Screening crystals of two elements for a target minimum direct gap

Among 12 crystals of two elements, one is wanted with a minimum direct gap of 8.41 eV, give or take 0.20 eV. The minimum direct gap comes from PW91 calculations in VASP, run for one candidate at a time. The structures used here come from an earlier relaxation with PBEsol.

For every candidate, the mean atomic mass is known in advance. Here it is:

```
candidate         mean atomic mass (u)
BN (wurtzite)                       12
NaS (P6_3/mmc)                      28
Ge3N4 (P31c)                        39
OsSi (P2_13)                       109
TiO2 (rutile)                       27
ZrSe2 (P4_2/nmc)                    83
Sn3N4 (P31c)                        59
Si3Ge (R3m)                         39
NaS (P-62m)                         28
ZnO (wurtzite)                      41
SiO2 (P3_221)                       20
Sc2O3 (C2/m)                        28
```

As a guide, earlier results show that crystals of two elements with a higher mean atomic mass mostly have a smaller minimum direct gap.

Starting with Sc2O3, the calculation gives 3.97 eV.

That is too low, so the next candidate has a lower mean atomic mass: BN, with 12 u. It gives 8.33 eV.

So this is the crystal in question, and the search stops after two runs.